**Screening crystals that contain vanadium by density of states near the Fermi level**

The search covers 10 crystals that contain vanadium and seeks a density of states near the Fermi level of 0.56 states/eV per atom, within 0.02 states/eV per atom. Each step is one vdW-DF-cx calculation in VASP. Before these calculations, each structure was relaxed with PBE+D3(BJ). Already known for every candidate is its mean atomic mass:

```
candidate  structure  mean atomic mass (u)
V2Se3S          P3m1                 61.81
VSe2       CdI2 type                 69.63
VWAs2Cl2       P-6m2                 75.92
VAlTe4         P-6m2                 98.05
VGaSe2S2       P-4m2                 57.12
VBiC2           P3m1                 70.99
VPtTe4          P2/m                126.07
VInTe4         P-6m2                112.69
LuVS6             Pm                 52.28
VSbAs2F2       P-6m2                 60.09
```

In earlier results for crystals that contain vanadium, mean atomic masses and densities of states near the Fermi level mostly rise together. A higher mean atomic mass thus suggests a higher density of states near the Fermi level.

First candidate: VSe2, with 0.80 states/eV per atom.

The result is above the target. A lower mean atomic mass is needed, so LuVS6 (52.28 u) comes next and gives 0.29 states/eV per atom.

A straight line through the last two results puts the target at a mean atomic mass of about 61.47 u. Of those left, V2Se3S (61.81 u) is nearest and gives 0.49 states/eV per atom.

After three runs, the search ends without a match. The results so far and the rule that guided the search put the wanted mean atomic mass between 61.81 u and 69.63 u, but no untried candidate falls in that range. The closest result was that of V2Se3S, at 0.49 states/eV per atom.